Among 11 crystals of two elements, one with a basal-plane product of resistivity and mean free path of 6.0 ×10⁻¹⁶ Ω m², within 0.3 ×10⁻¹⁶ Ω m², is to be found. Candidates are calculated one by one with r2SCAN in the unnamed plane-wave code.

From earlier calculations we already know the volume per atom of every candidate. These values are collected in the following table.

```
candidate        volume per atom (Å³)
CuPd3 (I4/mmm)                  14.15
YGa2 (P6/mmm)                   20.83
NbMo3 (P4/mmm)                  16.14
WP (WC type)                    14.46
NiCu (P4/mmm)                   10.87
Ti3Cu2 (I4/mmm)                 14.73
AuPt3 (I4/mmm)                  15.80
CuAg (WC type)                  14.58
Nb3In (P4/mmm)                  18.86
Ti3Pd2 (I4/mmm)                 16.05
Nb3C2 (P-3m1)                   13.08
```

We can be guided by a trend seen before in crystals of two elements: those with a larger volume per atom mostly have a larger basal-plane product of resistivity and mean free path. Starting with Nb3C2, we find a basal-plane product of resistivity and mean free path of 10.8 ×10⁻¹⁶ Ω m². Since the value is too high, we look for a smaller volume per atom. NiCu, at 10.87 Å³, gives 5.8 ×10⁻¹⁶ Ω m². That matches the target of 6.0 ×10⁻¹⁶ Ω m², and the search is complete.